This exercise looks for a defect formation energy of 3.7 eV, within 0.4 eV, among 12 point defects in crystals that contain zirconium. Candidates are run one after the other with PBE in Quantum ESPRESSO.

Previous calculations provide the maximum shift of a host atom of each candidate. The table lists them.

```
candidate	crystal structure	defect	max. shift of a host atom (Å)
Zr3CN2	P-3m1	N-on-C antisite, cell of 24 atoms	0.0
ZrSi5N8	I-4	N interstitial, cell of 29 atoms	0.9
ZrSO	P4/nmm	Zr vacancy, cell of 23 atoms	0.2
Zr2TiN3	P-3m1	Ti vacancy, cell of 23 atoms	0.1
ZrHf3O8	Pmm2	Hf vacancy (site 1 of 2), cell of 23 atoms	0.8
Zr2SiGeO8	I-4	O vacancy (next to 1 Ge), cell of 23 atoms	0.4
Zr3N4	Fd-3m	N vacancy, cell of 27 atoms	0.1
ZrC	rock salt	C vacancy, cell of 31 atoms	0.1
ZrO2	I4_1/amd	O vacancy, cell of 29 atoms	0.1
ZrRu	CsCl type	Ru vacancy, cell of 31 atoms	0.0
Zr4Hf3Sn	Pmm2	Zr-on-Hf antisite (site 3 of 3), cell of 32 atoms	0.0
ZrTi2O	Cmmm	Ti vacancy, cell of 31 atoms	0.1
```

For point defects in crystals that contain zirconium, earlier results link a larger maximum shift of a host atom to a higher defect formation energy in most cases. The choice of candidates follows this rule.

Starting with the Ru vacancy in ZrRu, we get 0.6 eV. Since the value is below the target, the next choice is the Zr vacancy in ZrSO, whose maximum shift of a host atom is larger at 0.2 Å. The result is 10.0 eV. We need a lower value and therefore a smaller maximum shift of a host atom. The next candidate, the Ti vacancy in Zr2TiN3 (0.1 Å), yields 3.3 eV. This crystal is the one that was looked for, and the search ends.